The question was which share of P replaced by As brings the density of AlP (zinc blende) to 3.54 g/cm³, give or take 0.06 g/cm³. I answered it with MACE-MPA-0+D3(BJ) runs in MACE 0.3.16. The calculations can only be done at 0, 25, 50, 75 and 100 %, so those are the values to pick from.

The first run, at 50 %, gave 3.11 g/cm³. That was below the target, and one run can't show the direction. A second run at 75 % gave 3.42 g/cm³. The value moved the right way but didn't get there. So I pushed on to 100 %, which gave 3.72 g/cm³. No setting hits the target. 75 % and 100 % sit next to each other, and 3.54 g/cm³ falls between their results. Neither is close enough. The best is 75 % at 3.42 g/cm³. Linear interpolation puts the target at about 85 %.